We look for the share of Ga replaced by Al that gives GaAs (zinc blende) a mean nearest-neighbour distance of 2.4877 Å, within 0.0004 Å, using PBE calculations in GPAW 26.7.0. The available runs cover 0, 25, 50, 75 and 100 % and nothing in between.

Starting from 0 %, the calculation gives 2.4975 Å. An extreme setting was tried first, and the result was too high. The settings on the far side of it do not exist, so the search turns to 50 %. This run gives 2.4866 Å. One result at 0 % lies on one side of the target and one at 50 % on the other, so we run at 25 % in between and obtain 2.4886 Å. Between 25 % and 50 %, neighbours among the available settings, the results bracket the target of 2.4877 Å without either landing inside the tolerance. 25 % comes closest, at 2.4886 Å. Linear interpolation places the target at about 36 %.